Which pressure gives InAgMo2O8 (I-4) the wanted lattice parameter c

This entry looks for the pressure at which InAgMo2O8 (I-4) has a lattice parameter c of 11.26 Å, within 0.05 Å. The runs use CHGNet 0.3.0 in the chgnet package. Calculations can be run at 0, 5, 10, 15 and 20 GPa and at no other settings.

The first run, at 0 GPa, gives 11.59 Å. The value so far is too high. It is known that pressure usually shortens the lattice parameters. The next setting is therefore 10 GPa. It gives 10.96 Å. By a straight line through the last two results, the target lies at about 5.2 GPa. 5 GPa is the nearest setting that can be used. It gives 11.23 Å. This is within the tolerance of the target. The search ends.